Among 15 crystals of space group Imm2, one with a formation energy of −1.3701 eV/atom, within 0.1000 eV/atom, is sought. The formation energy is calculated for one candidate at a time at the SevenNet-l3i5 level with SevenNet 0.13.0. The mean nearest-neighbour distance of each candidate, as known from earlier calculations, is listed in the following table.

\begin{tabular}{lr}
\hline
candidate & mean nearest-neighbour distance (Å) \\
\hline
TiCoNiSi6 & 2.366 \\
MoSnTe2S2 & 2.562 \\
FeCoNiSi6 & 2.309 \\
BaSrZr2O6 & 2.227 \\
ZnCdHgSe3 & 2.600 \\
In5Sb2As2P & 2.688 \\
Si2GeSnSe8 & 2.461 \\
Nb6AsP5 & 2.555 \\
In3As2P & 2.618 \\
SrRu2PbO6 & 2.112 \\
TiCoRuSi6 & 2.381 \\
Ge9Sn & 2.508 \\
BaSrHf2O6 & 2.209 \\
TiTaWC3 & 2.185 \\
AlGaInP3 & 2.422 \\
\hline
\end{tabular}

The choice of candidates is guided by earlier results for crystals of space group Imm2, in which those with a larger mean nearest-neighbour distance mostly show a higher formation energy.

1. The search begins with In5Sb2As2P, for which a formation energy of −0.1802 eV/atom is calculated.
2. The value exceeds the target, so a candidate with a smaller mean nearest-neighbour distance is chosen. For Ge9Sn (2.508 Å), 0.0090 eV/atom is obtained.
3. This result for Ge9Sn runs counter to the rule of thumb, so the mean nearest-neighbour distance cannot be the sole determining factor. The search continues with the remaining candidates. A smaller mean nearest-neighbour distance is sought next because the value is too high, and FeCoNiSi6, with a mean nearest-neighbour distance of 2.309 Å, gives −0.4698 eV/atom.
4. The result lies above the target, and the next candidate is therefore TiTaWC3, whose mean nearest-neighbour distance is smaller at 2.185 Å. A value of −0.5275 eV/atom is obtained.
5. As the result is too high, SrRu2PbO6 is calculated next, its mean nearest-neighbour distance of 2.112 Å being smaller. It yields −1.3495 eV/atom.

With this value, the target of −1.3701 eV/atom is reached, and this crystal was taken as the answer after five runs.